Adjusting the pressure to reach a required lattice parameter a of Si2Sn3Pb3 (Pmm2)

For Si2Sn3Pb3 (Pmm2), the pressure is sought at which the lattice parameter a comes to 4.395 Å (within 0.003 Å). Calculations with r2SCAN in VASP were used for this. It should be kept in mind that calculations are possible at 0, 0.5, 1 and 2 GPa and at no other settings.

Starting at 1 GPa, the result is 4.417 Å.

The value so far is too high. Since pressure usually shortens the lattice parameters, the next run uses 2 GPa, which gives 4.393 Å. That lies within the tolerance, and no further runs were needed.